This search seeks the strain along [0001] under uniaxial stress for which the volume per atom of Ti2SnC (P6_3/mmc) equals 14.620 Å³ within 0.020 Å³. All runs are PBEsol calculations in the unnamed code. Only the settings -2, -1, 0, +1 and +2 % are available for calculation.

Starting at 0 %, the result is 14.546 Å³. The last result was too low. The relevant physical fact is that stretching a crystal usually gives it more volume. Accordingly, +1 % was chosen next. This run gave 14.630 Å³.

The target is met within the tolerance. The search ends with this run. An interpolation between the runs gives about +0.88 % for exactly 14.620 Å³.